Calculations in SIESTA 5.4.2 with BLYP+D3 are used here. They should find the share of As replaced by P at which ZnInAsTe (R3m) reaches a band gap of 0.380 eV, within 0.010 eV. All structures come from an earlier relaxation with HSE06. Only a limited set of settings is available. It consists of 0, 33.3, 66.7 and 100 %.

First try: 0 %. This gives 0.192 eV.

At the end of the range, the first run gave a value that is too low. That leaves settings on one side only. Next is 66.7 %, which gives 0.374 eV. This is within the tolerance. The search ends.